### Setting the phonon-limited hole mobility at 300 K in the strained plane of GaAlN2 (P-4m2) through the biaxial strain in the (001) plane

At what biaxial strain in the (001) plane does the phonon-limited hole mobility at 300 K in the strained plane of GaAlN2 (P-4m2) come to 50.2 cm²/(V s), within 2.0 cm²/(V s)? The runs below, done with PBEsol in Quantum ESPRESSO, answer this. Mobilities combine HSE06 bands (VASP) with GGA electron–phonon couplings (Quantum ESPRESSO). I should say that runs are possible at 0, +0.8, +1.6 and +2.4 % and at nothing in between.

The first setting tried was 0 %, and it gave 67.3 cm²/(V s). The first run was at one end of the available settings, and its result came out too high. That leaves only the settings on one side, so the next run used +1.6 %, which gives 35.3 cm²/(V s). Going by a straight line through the last two points, the target should be reached near +0.85 %. The nearest available setting, +0.8 %, gave 50.9 cm²/(V s). That meets the target within the tolerance, so there was no need to go further. In all, the search used three runs.